Here's the question. At what strain along [001] under uniaxial stress does the volume per atom of HgPdPb4 (I422) reach 27.033 Å³, within 0.030 Å³? We answer it with PET-OMat-S calculations in UPET. Runs are possible at -2, -1, 0 and +1 %. That's the full list.

Let's begin at +1 %. We get 27.567 Å³. Right now we are too high. Here is the physics: stretching a crystal usually gives it more volume. That points to -1 %. The result is 27.194 Å³.

A linear estimate from the last two runs says about -1.9 %. Closest available is -2 %. It gives 27.019 Å³. This one is within the tolerance. So we are finished. It took three runs.

This table collects the runs we just went through, in order.

```
strain (%)  volume per atom (Å³)
1                         27.567
-1                        27.194
-2                        27.019
```